**Screening crystals that contain ruthenium by Sommerfeld coefficient**

Which of 9 crystals that contain ruthenium has a Sommerfeld coefficient of 0.84 mJ/(K²·mol of atoms), within 0.08 mJ/(K²·mol of atoms)? To find out, I calculated the Sommerfeld coefficient with PBEsol+DMFT in w2dynamics 1.1.5 on the bands of Quantum ESPRESSO 7.5 for one candidate after another. All structures come from an earlier relaxation with r2SCAN, and I used them as they were. The DMFT results are for the paramagnetic state at 600 K.

Each candidate's maximum instantaneous d-shell moment is known from earlier calculations and is given in the following table.

| candidate | max. instantaneous moment of a d shell (μB) |
|---|---|
| Ta3Ru (Fm-3m) | 1.5 |
| Ta2VRu2N5 (P-6m2) | 1.7 |
| RuS2 (rutile) | 1.5 |
| ZrHfRuN3 (P3m1) | 1.3 |
| RuPbO3 (P6_3/mmc) | 2.0 |
| TaCuRu2 (Heusler) | 1.5 |
| Ru2SiGe3 (P3m1) | 1.5 |
| Zn3Ru (I4/mmm) | 1.3 |
| Ir3RuO8 (Immm) | 1.4 |

I chose candidates using a trend from earlier results for crystals that contain ruthenium. Within this group, a larger maximum instantaneous d-shell moment is mostly accompanied by a larger Sommerfeld coefficient. First I calculated TaCuRu2 and got 3.53 mJ/(K²·mol of atoms). To bring the value down, I turned to a crystal with a smaller maximum instantaneous d-shell moment. That was ZrHfRuN3, at 1.3 μB, which gave 0.82 mJ/(K²·mol of atoms). With this result within the tolerance, the search is over after two runs, and this is the crystal I was after.